# Search among crystals that contain mercury for a target formation energy

Here, 10 crystals that contain mercury are candidates, and the task is to find one whose formation energy is -2.30 eV/atom, within 0.08 eV/atom. Formation energy is calculated for each in turn with SevenNet-l3i5+D3(BJ) in SevenNet.

Each candidate's mean atomic mass is known beforehand and shown in the table below.

```
candidate          mean atomic mass (u)
MgCd2HgSe4 (Cm)                   95.70
ZnHgSe2 (P6_3mc)                 105.98
Mg3HgF8 (Pmmm)                    35.46
CdHgS2 (P3m1)                     94.28
Cd3Hg3Se5S (P3m1)                113.83
MgHgS2 (P3m1)                     72.25
Zn7HgSe2S6 (Cm)                   63.03
CdHg5S6 (Pm)                     108.98
Ba2HgB2O6 (R-3m)                  53.90
ZnHgSe2 (R3m)                    105.98
```

Guiding the choice here is a trend from earlier results for crystals that contain mercury, in which a higher mean atomic mass mostly comes with a higher formation energy.

For the first candidate, MgCd2HgSe4, the result is -0.61 eV/atom.

Since the result is too high, Ba2HgB2O6 is chosen for its lower mean atomic mass (53.90 u). It gives -2.32 eV/atom.

The search is complete, since this crystal's result is within the tolerance.